At which strain along [0001] under uniaxial stress does the mean nearest-neighbour distance of Ti2CN (R-3m) come to 2.1082 Å, within 0.0006 Å? The question was answered with PBEsol calculations carried out in Quantum ESPRESSO. Runs are available at -1.6, -0.8, 0, +0.8 and +1.6 % and at no other settings, which means the setting in question can only be one of these.

A first calculation at 0 % yields 2.1128 Å. It is known that stretching a crystal usually moves its atoms apart. With the current value too high, this pointed the search toward -1.6 %, and the run there gave 2.1072 Å. Because the target lies between the values found at -1.6 % and 0 %, the next setting is -0.8 %, where the result is 2.1100 Å. No available setting met the tolerance. The target 2.1082 Å lies between the results for -1.6 % and -0.8 %, which are neighbours among the settings, but neither came close enough. The nearer of the two is -1.6 %, at 2.1072 Å, and a straight line between the two results reaches the target at about -1.31 %.